**Selection among crystals of space group P4mm that contain oxygen by Young's modulus**

The aim is to identify, among 12 crystals of space group P4mm that contain oxygen, a crystal whose Young's modulus is 202.8 GPa within 6.0 GPa. Candidates are calculated sequentially with SevenNet-0, using SevenNet. Earlier calculations give the following values of formation energy for the candidates.

```
candidate     formation energy (eV/atom)
Li2Cu4BiAsO8                     −1.0827
TaNbAs2O10                       −1.9616
Sr2ZrPbO6                        −2.4460
HfTiPb2O6                        −2.4794
Sr2ZrSnO6                        −2.7315
Sr2TiPbO6                        −2.4113
Ba2ZrTiO6                        −3.1843
TiSnPb2O6                        −1.8881
BaSrZrNbO6                       −3.0038
Li2Pd4BiAsO8                     −1.0256
BaSrTiNbO6                       −2.9797
Sr2SnPbO6                        −1.9275
```

For crystals of space group P4mm that contain oxygen, earlier results indicate that the Young's modulus is mostly lower where the formation energy is higher. This trend is used to select the next candidate.

1. HfTiPb2O6 is calculated first. Its Young's modulus is 112.9 GPa.
2. This is below the target, so a crystal with a lower formation energy is taken next: Ba2ZrTiO6, with a formation energy of −3.1843 eV/atom. It gives 197.4 GPa.

The result agrees with the target of 202.8 GPa within the tolerance, and this crystal is therefore the one that was sought.